Goal: a formation energy of -3.252 eV/atom, to within 0.100 eV/atom. The candidates are 10 crystals that contain lutetium. PBE calculations in CP2K are run for one at a time.

The mean atomic mass of each candidate is already known:

| candidate | structure | mean atomic mass (u) |
|---|---|---|
| LuTaS4 | P-4m2 | 80.7 |
| Lu2ScAlO6 | P4/mmm | 51.8 |
| LuGa3O6 | R3 | 48.0 |
| LuYAl2O6 | R3 | 41.4 |
| Lu2Zr3Al3 | Amm2 | 88.1 |
| LuPtSn | P-62m | 162.9 |
| Lu2YBiO6 | P4/mmm | 74.4 |
| K2LaLuTe4 | C2/m | 112.8 |
| La2LuYO6 | Cm | 63.8 |
| Lu3CoPt2Bi3 | Imm2 | 177.9 |

Earlier results for crystals that contain lutetium show a trend. Those with a higher mean atomic mass mostly have a higher formation energy. This guides the choice.

The search begins with Lu2YBiO6. It gives -2.314 eV/atom. Above target, so the search turns to a lower mean atomic mass. LuYAl2O6 has 41.4 u and gives -3.252 eV/atom. The result matches -3.252 eV/atom within the tolerance. The search among the crystals stops here.